Problem: find the biaxial strain in the (0001) plane for which the volume per atom of LaLuBiAs (R3m) equals 29.323 Å³ within a tolerance of 0.060 Å³. Calculations use PBEsol in CP2K. Consider only -1.5, 0, +1.5 and +3 %, since runs at any other setting are not possible here.

At 0 %, the calculation yields 28.890 Å³.

The value so far is too low. Since stretching a crystal usually gives it more volume, the next setting is +1.5 %. It gives 29.302 Å³.

This meets the target of 29.323 Å³ within the tolerance. The search ends after two runs.